# Reaching a wanted lattice parameter a in Al4SbAs3 (Pmm2): a scan of the share of Al replaced by Ga

At which share of Al replaced by Ga does the lattice parameter a of Al4SbAs3 (Pmm2) come to 4.1020 Å, within 0.0002 Å? This is answered with calculations using r2SCAN in VASP 6.6.1. The choice is limited to 0, 25, 50, 75 and 100 %, because runs were possible only at these settings.

Starting at 25 % gives a value of 4.1025 Å. Because the value is too high and one run gives no direction, a second calculation is done at 50 %. The result is 4.1020 Å. The result lies close enough to 4.1020 Å to count as a match, and the search stopped here.